At which uniaxial strain along x does the volume per atom of SnSe2 (CdI2 type) come to 24.09 Å³, within 0.05 Å³? The search answers this with PBEsol calculations in the unnamed code. Calculations are available only at -3, -2.5, -1.5, -1, -0.5, 0, +0.5, +1, +1.5, +2 and +3 %.

Run 1 is at -0.5 % and gives 23.74 Å³. A result that is too low calls for a change of setting. The change is chosen because stretching a crystal usually gives it more volume. +0.5 % is taken next. It yields 23.98 Å³. A linear estimate gives about +0.96 %. The run is made at +1 %, as close as the settings allow. The result is 24.10 Å³. This is within the tolerance. The search ends here.